# Worked exercise: finding the share of Sb replaced by As that gives Al4Sb3P (P-43m) a chosen mean nearest-neighbour distance

We want the share of Sb replaced by As at which Al4Sb3P (P-43m) has a mean nearest-neighbour distance of 2.437 Å. A deviation of up to 0.005 Å is acceptable. The calculations use PBE in ABINIT. The allowed settings are 0, 33.3, 66.7 and 100 %, and no others.

We begin at 0 %. The result is 2.540 Å. The first setting lies at the end of the range. Its value is too high. So the search continues on the one side that is left, with 33.3 %. This gives 2.508 Å. The direction is correct. The step was too small, so we try 66.7 %. This gives 2.473 Å. We are closer, but still short of the target. We push on to 100 % and get 2.434 Å. The value matches the target within the tolerance. The search is complete after four runs.

The table that follows repeats each run described above. The runs are given in the order in which they were made.

```
share replaced (%),mean nearest-neighbour distance (Å)
0,2.540
33.3,2.508
66.7,2.473
100,2.434
```